# Strain along [0001] under uniaxial stress as a control on the transverse strain of GaBP2 (R3m)

This section traces a search for the strain along [0001] under uniaxial stress at which the transverse strain of GaBP2 (R3m) equals 0.34 %, within 0.03 %, based on MACE-MPA-0 calculations performed in MACE. Calculations are available only at the following settings: -1, -0.5, +0.5 and +1 %.

We begin at -0.5 %, where the calculation yields 0.16 %.

The current value is too low, and the physics offers a clear guide here: a crystal that is stretched in one direction usually shrinks across it. Following this, the search turns to -1 %, where the value is 0.32 %.

This meets the target of 0.34 % within the tolerance, which concludes the search after two runs.